**The Fermi velocity of crystals of space group Pmmm: a search for a given value**

This search aimed to find, among 8 crystals of space group Pmmm, one whose Fermi velocity came within 0.020 ×10⁵ m/s of 3.044 ×10⁵ m/s. Each candidate was calculated in turn with RPBE using GPAW. Before these calculations, the structures had been relaxed using PBEsol.

For all candidates, the mean atomic mass had already been established. It is listed below.

```
candidate,mean atomic mass (u)
CoNiPdPt,105
CoCu3,62
FeNiPdPt,104
MnNiPdPt,104
AlFePtRh,95
HfTiSi2,71
FeCoNiPd,70
NiPdPtRu,115
```

In selecting candidates, I relied on the trend found earlier for crystals of space group Pmmm: those with a higher mean atomic mass mostly showed a lower Fermi velocity.

For the first candidate, HfTiSi2, the calculation gave a Fermi velocity of 4.549 ×10⁵ m/s.

To bring the value down, the search moved to a higher mean atomic mass: NiPdPtRu, with 115 u, gave 3.033 ×10⁵ m/s.

The search therefore ended with this crystal, which came within the tolerance of the target.